Selecting from crystals that contain niobium by their mean nearest-neighbour distances

The search concerns 9 crystals that contain niobium, and the goal is a mean nearest-neighbour distance of 2.52 Å, within 0.03 Å. With PBEsol in GPAW 26.7.0, the candidates are calculated one at a time.

Each candidate's mean atomic mass is known beforehand and appears in the table below.

| candidate | structure | mean atomic mass (u) |
|---|---|---|
| TaNbN2 | Imm2 | 75.5 |
| Ta3NbP4 | C2 | 95.0 |
| NbWSi3Ge | Cm | 72.3 |
| TiNb3N4 | Pmm2 | 47.8 |
| Ta3Nb3Al2 | R32 | 109.4 |
| ZrNbGe2O8 | P-4m2 | 38.1 |
| Nb4As3P | C2 | 78.4 |
| Ti7NbS8 | P-6m2 | 42.8 |
| NbCu3O4 | P-43m | 43.4 |

Earlier results for crystals that contain niobium show that those with a higher mean atomic mass mostly have a larger mean nearest-neighbour distance. This trend guides the choice of candidates.

The first candidate is NbCu3O4, whose mean nearest-neighbour distance comes out at 1.98 Å. The result lies below the target. The next candidate therefore has a higher mean atomic mass, namely Ta3NbP4 at 95.0 u, and gives 2.51 Å. The crystal sought is therefore this one, found within the tolerance of the target after two runs.